**AlCuTe2 (I-42d): determination of the strain along [001] under uniaxial stress required for a specified volume per atom**

The task is to find the strain along [001] under uniaxial stress at which the volume per atom of AlCuTe2 (I-42d) reaches 27.50 Å³, to within 0.01 Å³. Calculations with HSE06 in VASP are used to answer it. Calculations can only be run at the following settings: -2.25, -1.5, -0.75 and 0 %.

We began at 0 %, which gives 27.70 Å³. With the current result too high, the search moves to -1.5 %, because stretching a crystal usually gives it more volume. The new value is 27.56 Å³. A straight line through the last two runs suggests -2.14 %. The nearest setting that can be used is -2.25 %, giving 27.51 Å³. The value falls within tolerance, which concludes the search after three runs.